Using PBE+U in VASP 6.6.1, the formation energy is calculated for one candidate after another, in order to find which of 13 crystals that contain gallium reaches −2.05 eV/atom within 0.08 eV/atom.

The candidates are listed below together with their known mean atomic mass.

| candidate | mean atomic mass (u) |
|---|---|
| Gd2Ga9Ir3 (Cmcm) | 108.48 |
| LiV2GaO7 (C2) | 26.41 |
| Ga2Co2SiO8 (C2/m) | 31.80 |
| AlGaCo2O5 (P6_3/mmc) | 32.73 |
| Eu3Al8GaRu3 (P4/mmm) | 69.64 |
| GaFe2O4 (Imma) | 35.06 |
| Gd3Ga8Au2Hg (Immm) | 116.00 |
| EuGa3Ir2 (Cmcm) | 124.26 |
| Ga2Ni2Sb2O9 (Pbam) | 42.96 |
| LiCr2Ga3O8 (R3m) | 32.01 |
| La2GaCoO6 (R-3) | 50.25 |
| Gd2TmGa8Ag3 (Immm) | 97.49 |
| GdGaSn2 (I-42d) | 116.10 |

The choice is guided by earlier results for crystals that contain gallium: where the mean atomic mass is higher, the formation energy is mostly higher as well. For GaFe2O4, the first candidate, the calculation gives −1.84 eV/atom. As the value exceeds the target, the next candidate should have a lower mean atomic mass. This is LiV2GaO7, at 26.41 u, which gives −2.35 eV/atom. A straight line through the last two results puts the target at a mean atomic mass of about 31.50 u. Of the crystals left, Ga2Co2SiO8 comes nearest, with 31.80 u. It gives −2.03 eV/atom. This lies within the tolerance, and the crystal is accordingly the one sought.